## Identification of a crystal with a specified density among crystals of space group P2/m

Among 9 crystals of space group P2/m, the one with a density of 5.75 g/cm³, within 0.20 g/cm³, is sought. The density is calculated with PBE in the unnamed plane-wave code for one candidate at a time. For all candidates, the mean atomic mass is available in advance, as listed below.

| candidate | mean atomic mass (u) |
|---|---|
| Pt3RhO8 | 68.01 |
| Pb4TeSeO2 | 133.42 |
| Co2Cu | 60.47 |
| Co2NiRuSi8 | 41.86 |
| ReW3 | 184.43 |
| ReMoO6 | 47.27 |
| TiTaPt2Si4 | 91.41 |
| ZrTi3O8 | 30.23 |
| Fe7Co6Ni | 57.37 |

Earlier results for crystals of space group P2/m show that those with a higher mean atomic mass mostly have a higher density. This is used to guide the choice of candidates.

The first candidate is Fe7Co6Ni, for which a density of 8.26 g/cm³ is obtained. The last result exceeds the target. A candidate with a lower mean atomic mass is therefore calculated: ZrTi3O8 (30.23 u), which yields 4.47 g/cm³. From the last two results, a linear estimate points to a mean atomic mass of roughly 39.40 u. Among those left, Co2NiRuSi8 is closest with 41.86 u. It returns 5.15 g/cm³. Drawing a straight line through the last two points, the target should sit near a mean atomic mass of 52.12 u. ReMoO6 is nearest among those left, with 47.27 u, and comes out at 5.24 g/cm³. The search was ended at this stage. According to the guiding rule and the values computed so far, a mean atomic mass between 47.27 u and 57.37 u would be required. None of the untried candidates has a mean atomic mass in that range. The closest value, 5.24 g/cm³, was obtained for ReMoO6.